For AlInO3 (R3m), the biaxial strain in the (11-20) plane required to bring the density to 5.94 g/cm³, within 0.01 g/cm³, was established by a series of r2SCAN+rVV10 calculations with VASP. Only the settings -3, -2, -1 and 0 % could be sampled in the calculations.

A first run at 0 % gave 5.82 g/cm³.

The value obtained so far was too low. Since stretching a crystal usually lowers its density, the search moved to -1 %, which gave 5.88 g/cm³.

A linear estimate from the previous two runs suggests -2.0 %. Accordingly, -2 % was chosen as the nearest available setting, yielding 5.94 g/cm³.

This is within the tolerance, and the search was therefore ended.

A complete list of the runs, given in the order of execution, is provided in the table below.

```
strain (%)  density (g/cm³)
0                      5.82
-1                     5.88
-2                     5.94
```